### Which of the crystals that contain magnesium has the effective hole mass I am after

I want to find which of 11 crystals that contain magnesium has an effective hole mass of 0.558 mₑ, within 0.040 mₑ. I calculate the effective hole mass for one candidate at a time with mBJ in VASP. Before these runs, the structures were relaxed with HSE06. Earlier calculations give the following band gaps for the candidates:

```
candidate   structure  band gap (eV)
MgS              P3m1          5.060
MgWN2        P6_3/mmc          1.318
Mg3BeGe4P8         C2          1.831
MgZnC2N4         P2/m          3.644
MgCN2            R-3m          5.168
Mg5HgO6         P-6m2          0.896
MgAg2SnSe4      I-42m          0.971
Mg3ZnSe4        P-43m          3.545
MgNbVO6            Cm          3.162
MgZn3C4N8        R-3m          3.623
MgBe3Ge4P8         C2          1.732
```

For crystals that contain magnesium, earlier results suggest that when the band gap is larger, the effective hole mass is mostly larger as well. That guides my next pick. I started with MgNbVO6 and got 2.634 mₑ. That is too high, so next is a crystal with a smaller band gap: Mg5HgO6, at 0.896 eV. It gives 0.554 mₑ. The result for Mg5HgO6, 0.554 mₑ, is close enough to 0.558 mₑ. That took two runs.